**Tuning the minimum direct gap of MgZnO2 (R-3m) through the strain along [0001] under uniaxial stress**

For MgZnO2 (R-3m), the strain along [0001] under uniaxial stress is varied until the minimum direct gap reaches 3.772 eV within 0.007 eV, with each run calculated by r2SCAN in the unnamed plane-wave code. The choice is limited to -2.25, -1.5, -0.75 and 0 %, because runs were possible only at these settings.

The first run, at 0 %, gives 3.719 eV. With the first run at the limit of the range and its value too low, only the settings on the far side were left to try. -0.75 % came next and gave 3.770 eV. This meets the target within the tolerance, which ended the search.